We seek the biaxial strain in the (0001) plane at which GaInSb2 (R3m) has a strain normal to the plane of 0.509 %, to within 0.100 %, and we use LDA in CP2K to find it. The setting must come from the list -2, -1, +1 and +2 %, as these are the only values at which a run is possible.

We begin at −2 % and obtain 1.123 %. So far the value is too high. Given that a crystal that is stretched in a plane usually gets thinner across it, the search turns to +1 %, where the calculation yields −0.616 %.

A straight line through the two latest runs meets the target near −0.9 %. The closest setting on offer is −1 %. It returns 0.551 %. Here the result reaches the target of 0.509 % within the tolerance, and the search ends.